The question is which of 10 crystals that contain germanium has a band gap of 2.475 eV, within 0.090 eV. The band gap is calculated for one candidate at a time with HSEsol in VASP. Structural relaxation was done beforehand with PBEsol. The candidates and their known mean atomic masses are:

| candidate | mean atomic mass (u) |
|---|---|
| GeAs2Te2S2 (Cm) | 77.40 |
| Ca12Si3GeO4 (Pmm2) | 35.09 |
| SiGe3 (P6_3mc) | 61.49 |
| Si3Ge5 (P-43m) | 55.93 |
| ZrHfPt2Ge2 (P-4m2) | 134.19 |
| Ti3GeO8 (C2/m) | 28.69 |
| GeO2 (P3_221) | 34.88 |
| Ru4Si3Ge (R3) | 70.15 |
| Zr2HfGeS8 (C222) | 57.50 |
| GeSn3O8 (R-3) | 46.40 |

Earlier results for crystals that contain germanium show that those with a higher mean atomic mass mostly have a smaller band gap. This guides the choice of the next candidate.

I start with GeAs2Te2S2, which gives 0.147 eV. The result is below the target. I turn to a crystal with a lower mean atomic mass, GeO2 (34.88 u), which gives 5.242 eV. The last two results, on a straight line, call for a mean atomic mass near 57.97 u. Zr2HfGeS8 comes closest with 57.50 u and gives 1.138 eV. A straight line through the last two results puts the target at a mean atomic mass of about 50.13 u. Of those left, GeSn3O8 comes nearest (46.40 u). It gives 2.443 eV. So this is the crystal that fits the target of 2.475 eV. The search ends after four runs.